The question is which of 10 crystals that contain gallium has a band gap of 0.94 eV to within 0.07 eV. The band gap is obtained candidate by candidate from PBE calculations in VASP.

Earlier calculations provide the mean nearest-neighbour distance for each of the candidates, which we collect in the table below.

| candidate | structure | mean nearest-neighbour distance (Å) |
|---|---|---|
| AlGa5As5P | P3m1 | 2.46 |
| AlGa3Sb4 | R3m | 2.69 |
| YGa3N4 | C2/m | 2.10 |
| Sr3GaPO7 | P6_3mc | 1.84 |
| YScAl2Ga4N8 | I-4m2 | 1.97 |
| GaInAsP | Pmc2_1 | 2.46 |
| GaInAs2 | P3m1 | 2.55 |
| LaGa2BO6 | R32 | 1.76 |
| AlGa3Sb2As2 | Cm | 2.54 |
| BaGaCuF6 | P312 | 2.05 |

For crystals that contain gallium, earlier results indicate that the mean nearest-neighbour distance and the band gap mostly move in opposite directions, with a larger mean nearest-neighbour distance going with a smaller band gap. We let this guide the search.

AlGa3Sb2As2 is calculated first, and its band gap is 0.00 eV.

The value is too low. A smaller mean nearest-neighbour distance should help, so we take YGa3N4, whose mean nearest-neighbour distance is 2.10 Å, and obtain 0.93 eV.

The search is thus finished after two runs, since this crystal is the one we set out to find.